Among 14 crystals that contain potassium, I looked for one with a formation energy of -0.76 eV/atom, within 0.10 eV/atom, calculating one at a time with PBE in VASP 6.6.1.

Earlier calculations already give the volume per atom of every candidate, listed below.

```
candidate	structure	volume per atom (Å³)
KCuO	half-Heusler	17.02
KNaNb2O6	R3m	13.06
K6CrRhF12	R-3m	17.74
K2Se3	Cmc2_1	31.99
KNi4Pb2	I4/mcm	18.97
K2OsBrCl5	I4mm	28.48
KYHf2O6	P4/mmm	13.68
KNbO3	C2/m	16.27
K2NiAs2	Cmcm	27.36
K2MgMn4Sn3	I4/mmm	24.82
K2TaVO6	P4mm	14.93
KScTi2O6	P4/mmm	11.56
KCoO4	I4_1/a	16.96
K2CuSb	Cmcm	33.49
```

The guide here was a trend from earlier results for crystals that contain potassium, in which a larger volume per atom mostly comes with a higher formation energy. Starting with KCuO, I got a formation energy of -0.15 eV/atom. To bring the value down, I chose KNaNb2O6, with a smaller volume per atom of 13.06 Å³, and it gave -2.54 eV/atom. Going by a straight line through the last two results, a volume per atom of about 16.01 Å³ should hit the target. That made KNbO3, with 16.27 Å³, the next choice, and it gave -2.49 eV/atom. To bring the value up, I chose KCoO4, with a larger volume per atom of 16.96 Å³, and it gave -0.72 eV/atom. That puts it within the tolerance, so I stopped the search with this crystal.